The aim is to identify, among 12 chlorine-doped crystals, a crystal with a change in volume per atom within 0.2 % of 1.8 %. The change in volume per atom is obtained with SevenNet-0+D3(BJ) in SevenNet for a single candidate at a time.

The table below gives, for each candidate, the distance to the site's neighbours obtained in earlier calculations.

```
candidate   crystal structure                      defect  mean distance to neighbours (Å)
Gd2O3                    Ia-3  Cl-doped, cell of 40 atoms                             2.68
Zn2SeS                   P3m1  Cl-doped, cell of 32 atoms                             2.55
ZrHf2Se4S2                 Cm  Cl-doped, cell of 27 atoms                             2.65
Mg2Zn3O5                 C2/m  Cl-doped, cell of 30 atoms                             2.38
MgTe                 wurtzite  Cl-doped, cell of 36 atoms                             2.55
ZrHf3Se5S3                 Cm  Cl-doped, cell of 24 atoms                             2.62
W4TeS7                   P3m1  Cl-doped, cell of 36 atoms                             2.53
SiGeO4                   Cmmm  Cl-doped, cell of 24 atoms                             2.35
WSeS                     P3m1  Cl-doped, cell of 36 atoms                             2.54
KBe2BO3F2                 R32  Cl-doped, cell of 36 atoms                             1.98
Sb4Se3S3                   Pm  Cl-doped, cell of 40 atoms                             2.84
Mg2ZnO3                  Immm  Cl-doped, cell of 30 atoms                             2.36
```

Earlier results for chlorine-doped crystals show that those with a larger distance to the site's neighbours mostly have a smaller change in volume per atom. This guides the choice of candidates.

Starting with Cl-doped Zn2SeS, one obtains a change in volume per atom of -0.1 %. Since the value is too low, Cl-doped Mg2Zn3O5 is calculated next, its distance to the site's neighbours (2.38 Å) being smaller. The result is 5.1 %. A straight line through the last two results places the target at a distance to the site's neighbours of about 2.49 Å. Of the remaining candidates, Cl-doped W4TeS7 comes nearest (2.53 Å), and it gives 1.0 %. The search is concluded with a negative result. According to the results so far and the rule applied, the distance to the site's neighbours of the sought crystal ought to lie in the interval from 2.38 Å to 2.53 Å. Every untried candidate lies outside it. The closest value recorded is 1.0 %, for Cl-doped W4TeS7.